For Si5Ge2SnC4 (P3m1), which biaxial strain in the (10-10) plane gives a density of 4.116 g/cm³, within 0.010 g/cm³? We answer this with calculations in the unnamed plane-wave code, using PBE. Runs are possible at -1.5, 0, +1.5 and +3 % and at no other settings.

A first calculation at 0 % yields 4.272 g/cm³. So far the result is too high. Given that stretching a crystal usually lowers its density, the setting on the side indicated is +1.5 %, and it yields 4.181 g/cm³.

From the last two runs, a linear estimate places the target near +2.6 %. The run at +3 %, the nearest available, yields 4.111 g/cm³. The result falls within the tolerance, so no further runs are needed. In all, three runs were made.

For reference, the runs are gathered below in the sequence in which they were performed.

\begin{tabular}{lr}
\hline
strain (\%) & density (g/cm³) \\
\hline
0 & 4.272 \\
1.5 & 4.181 \\
3 & 4.111 \\
\hline
\end{tabular}